To find the share of Ni replaced by Pt that brings the density of CoNi3 (Cu3Au type) to 13.6 g/cm³ (within 0.9 g/cm³), I ran a series of r2SCAN calculations in the unnamed plane-wave code. My runs are limited to 0, 16.7, 66.7, 83.3 and 100 %, with nothing in between.

First I tried 0 %. That gives 9.2 g/cm³. A run at one limit of the range gave a value that is too low. The search can only move inward from there. Next comes 16.7 %, with a result of 11.1 g/cm³.

The last step helped but wasn't enough, so I went further to 66.7 %, which comes out at 15.8 g/cm³. I ended up bracketing 13.6 g/cm³ between 16.7 % and 66.7 %. These are adjacent settings and neither gets within the tolerance. Of the two, 66.7 % comes closest at 15.8 g/cm³, and linear interpolation puts the target at about 43 %.